Target: a surface energy of 0.52 J/m² (tolerance 0.01 J/m²) among 13 films with (11-20) faces that contain arsenic. I run PET-OMat-S in UPET on one candidate after another.

I collect the mean nearest-neighbour distance of each candidate from earlier calculations in the table below.

| candidate | crystal structure | film | mean nearest-neighbour distance (Å) |
|---|---|---|---|
| AlInAsP(11-20) | P3m1 | 10.3 Å | 2.4523 |
| Al2Ga3Sb2As3(11-20) | R3m | 8.3 Å | 2.5128 |
| Ga3Sb2As(11-20) | P3m1 | 4.2 Å | 2.5407 |
| Al2Ga2AsP3(11-20) | R3m | 7.9 Å | 2.3676 |
| Al2In3AsP4(11-20) | R3m | 6.1 Å | 2.4460 |
| NaCuAs(11-20) | P6_3/mmc | 4.1 Å | 2.4948 |
| In3AsPN(11-20) | P3m1 | 6.0 Å | 2.3701 |
| CaAl2GaAs(11-20) | P3m1 | 4.2 Å | 2.6391 |
| AlGa4As5(11-20) | R3m | 6.1 Å | 2.4725 |
| AlInSbAs(11-20) | R3m | 6.4 Å | 2.5950 |
| AgBiAsI(11-20) | P3m1 | 8.5 Å | 2.7430 |
| GaInAs2(11-20) | P3m1 | 8.3 Å | 2.5202 |
| AlInAs2(11-20) | R3m | 8.4 Å | 2.5140 |

For films with (11-20) faces that contain arsenic, earlier results suggest that the surface energy is mostly lower where the mean nearest-neighbour distance is larger. I pick candidates on that basis.

The first crystal I calculate is GaInAs2(11-20), with a surface energy of 0.39 J/m². That is below the target. I move to a smaller mean nearest-neighbour distance and take Al2In3AsP4(11-20) (2.4460 Å), which gives 0.63 J/m². The linear estimate from the last two results is a mean nearest-neighbour distance of roughly 2.4800 Å. The closest remaining candidate is AlGa4As5(11-20), at 2.4725 Å. Result: 0.62 J/m². Too high. I switch to a larger mean nearest-neighbour distance, choosing AlInAs2(11-20) at 2.5140 Å: 0.52 J/m². This is the crystal I was looking for, and the search ends after four runs.